Here, 13 crystals that contain gallium are candidates for a formation energy of −0.6216 eV/atom, with a tolerance of 0.0300 eV/atom. Their formation energies are calculated singly with PET-MAD-S 1.6, run in UPET 0.3.1, until one fits.

The following table gives the volume per atom for every candidate, taken from earlier calculations.

| candidate | structure | volume per atom (Å³) |
|---|---|---|
| Al2GaBAs4 | P-42m | 20.327 |
| GaIn3Sb4 | R3m | 33.502 |
| GaInBi2 | P-4m2 | 35.214 |
| NbGaS4 | R-3m | 19.238 |
| Ta3Ga2 | P4/mbm | 16.510 |
| GaW4S8 | F-43m | 17.735 |
| Al3Ga2In3N8 | P3m1 | 12.529 |
| Ga4B2As3N3 | Cm | 14.898 |
| AlGaInSb2P | C222_1 | 27.744 |
| ScGa2InN4 | R-3m | 10.636 |
| GaIn2Sb2As | C2/m | 24.874 |
| Ga3InSb2N2 | R3m | 20.479 |
| Al2Ga2InN5 | Imm2 | 11.742 |

The choice of candidates is guided by a trend seen in earlier results for crystals that contain gallium, in which a larger volume per atom is mostly accompanied by a higher formation energy.

1. The search starts with Ga4B2As3N3, which gives −0.0020 eV/atom.
2. Too high, then. Moving to a smaller volume per atom leads to ScGa2InN4 (10.636 Å³), for which the calculation returns −0.6109 eV/atom.

That matches the target of −0.6216 eV/atom, so this crystal is the one being looked for.